The strain along [001] under uniaxial stress at which AlGaBiAs (Pmm2) attains a mean nearest-neighbour distance of 2.5902 Å, within 0.0004 Å, is sought through calculations with PBE in GPAW 26.7.0. The runs are restricted to -1, 0, +1 and +2 %.

At 0 % the result is 2.5927 Å. It is known that stretching a crystal usually moves its atoms apart. As the value obtained so far is too high, -1 % is chosen next and yields 2.5900 Å. This meets the target within the tolerance and concludes the search. Interpolation between the runs places the exact value of 2.5902 Å at about -0.93 %.